Our task is to find a crystal. It should have a maximum zone-centre phonon frequency without LO shift of 802 cm⁻¹, within 8 cm⁻¹. The candidates are 13 crystals that contain antimony, and we calculate them one by one with PET-OMAD-S in UPET.

Before starting, look at the mean atomic mass. The table gives it for all candidates.

```
candidate,structure,mean atomic mass (u)
NbRuSb,half-Heusler,105
Al2In2SbAs3,Amm2,79
In2CdSnSb4,Cm,118
AuPdSb8,C222,128
Ga7SbAs5P,R3m,73
InAu2Sb3,P3m1,146
In4SbAs2P,P-42m,95
In4BSb4As,R-3m,103
YAlInSb3,I4mm,99
Ga5Sb4As,R3m,91
Zn2SbI,P-6m2,95
CaZnSbF,P4/nmm,62
Al6GaSbN8,Pm,29
```

For crystals that contain antimony, a higher mean atomic mass mostly goes with a lower maximum zone-centre phonon frequency without LO shift. Earlier results show this. It helps us pick the next candidate.

Our first choice is In4SbAs2P. For it we obtain 286 cm⁻¹.

The result is below what we want. We turn to Al6GaSbN8, which has a lower mean atomic mass of 29 u. Its calculation gives 800 cm⁻¹.

So this crystal matches the target of 802 cm⁻¹. We can stop the search now.